Which of these 12 crystals that contain sodium has a band gap of 0.546 eV, give or take 0.100 eV? One candidate at a time, PBE calculations in SIESTA answer that.

The table lists the known mean atomic mass for each candidate.

```json
[
  {"candidate": "NaLaTi2O6 (I-42m)", "mean atomic mass (u)": 35},
  {"candidate": "NaCu3O2 (R-3m)", "mean atomic mass (u)": 41},
  {"candidate": "Na3GaO3 (C2/m)", "mean atomic mass (u)": 27},
  {"candidate": "Na6LiAuS4 (C2/m)", "mean atomic mass (u)": 39},
  {"candidate": "Na2Se (P6_3/mmc)", "mean atomic mass (u)": 42},
  {"candidate": "Na2SeO (P-6m2)", "mean atomic mass (u)": 35},
  {"candidate": "CsNaMnH6 (F-43m)", "mean atomic mass (u)": 24},
  {"candidate": "Na8InHg3Pb4 (P-6m2)", "mean atomic mass (u)": 108},
  {"candidate": "Na2HF (P4/mmm)", "mean atomic mass (u)": 16},
  {"candidate": "Na2MnZnAs2 (P-4m2)", "mean atomic mass (u)": 53},
  {"candidate": "NaTaO3 (R-3)", "mean atomic mass (u)": 50},
  {"candidate": "NaAu2 (cubic Laves)", "mean atomic mass (u)": 139}
]
```

Among crystals that contain sodium, a higher mean atomic mass mostly goes with a smaller band gap, at least in earlier results. That is a useful guide here.

1. The first candidate is Na3GaO3, and its band gap comes out as 2.242 eV.
2. With the last result too high, Na2MnZnAs2 follows (mean atomic mass 53 u, which is higher), and it gives 0.551 eV.

It falls within the tolerance, so the crystal has been found.